# Tuning the minimum direct gap of LaAlO3 (cubic perovskite) by biaxial strain in the (111) plane

The biaxial strain in the (111) plane is varied until the calculated minimum direct gap of LaAlO3 (cubic perovskite) comes within 0.02 eV of 3.37 eV. All runs use PBE in Quantum ESPRESSO. Calculations can be carried out only at the following settings: 0, +1.5, +3 and +4.5 %.

Starting at 0 %, the calculation gives 3.62 eV. At the limit of the range the value obtained was higher than required. The search therefore moves inward to +1.5 %, for which the calculation gives 3.49 eV. Drawing a straight line through the two latest results gives about +2.9 % for the target. The run is made at +3 %, the nearest available setting, and yields 3.36 eV. This result lies within the tolerance, and the search ended.